Screening films that contain copper by surface energy: a guide for beginners

Here we search among 12 films that contain copper for a crystal with a surface energy of 1.234 J/m², give or take 0.060 J/m². Each candidate is calculated separately with EAM in LAMMPS 22 Jul 2025. Before we start, it helps to look at what earlier calculations tell us. The following table gives the mean nearest-neighbour distance for each candidate.

| candidate | crystal structure | film | mean nearest-neighbour distance (Å) |
|---|---|---|---|
| TaCo2Cu(11-20) | P3m1 | 4.0 Å | 2.481 |
| Cu6Ag(001) | C2/m | 17.2 Å | 2.542 |
| AlCu(001) | Pmmn | 20.7 Å | 2.512 |
| Ni2Cu(100) | I4/mmm | 6.2 Å | 2.489 |
| CoCu(11-20) | WC type | 7.4 Å | 2.472 |
| TiCu(11-20) | WC type | 5.4 Å | 2.643 |
| Cu5Au2(100) | C2/m | 13.1 Å | 2.524 |
| Cu2Ag(10-10) | P-3m1 | 11.7 Å | 2.541 |
| CuAg(001) | C2/m | 4.3 Å | 2.607 |
| CuAu(100) | Pmmn | 5.6 Å | 2.531 |
| NiCu(11-20) | R-3m | 8.7 Å | 2.489 |
| NiCu2Pt(110) | Pmm2 | 8.5 Å | 2.503 |

A helpful pattern comes from earlier results for films that contain copper: when the mean nearest-neighbour distance is larger, the surface energy is mostly lower. We use this to decide where to look.

1. To get started, we calculate NiCu2Pt(110) and obtain 2.109 J/m².
2. This is too high, so we next try a crystal with a larger mean nearest-neighbour distance: Cu6Ag(001), whose mean nearest-neighbour distance is 2.542 Å. It gives 1.650 J/m².
3. The result is too high. Following our rule, we turn to CuAg(001), which has a larger mean nearest-neighbour distance of 2.607 Å, and obtain 1.198 J/m².

Since this result falls within the tolerance, we have found the crystal that matches 1.234 J/m², after three runs.